The question addressed is at which pressure the volume per atom of CaF2 (fluorite) reaches 10.61 Å³, within 0.20 Å³. This is answered by PBEsol calculations in the unnamed plane-wave code. Runs are possible at -2, -1, 0, 3, 7, 15, 30, 50, 75 and 100 GPa and at no other settings.

A first run was made at 0 GPa, giving 13.27 Å³.

The value obtained so far is too high. Since pressure lowers the volume per atom, the next run is made with 30 GPa, which gives 10.72 Å³.

The value is accepted, since it falls within the tolerance of the target. The search ends after two runs.